### Finding the biaxial strain in the (010) plane that gives MnZnS2 (Cm) a chosen strain normal to the plane

Problem: find the biaxial strain in the (010) plane for which the calculated strain normal to the plane of MnZnS2 (Cm) lies within 0.2 % of 1.9 %. Method: PBEsol, in VASP 6.6.1. Only the following settings are available for runs: -2, -1, +1 and +2 %.

A first calculation at -1 % yields 1.0 %.

Here a crystal that is stretched in a plane usually gets thinner across it. With the value so far too low, that places the next run at -2 %, and the result there is 2.0 %.

That is within the tolerance, and the search is complete.

For the exact value of 1.9 %, interpolation between the runs gives a setting of about -1.90 %.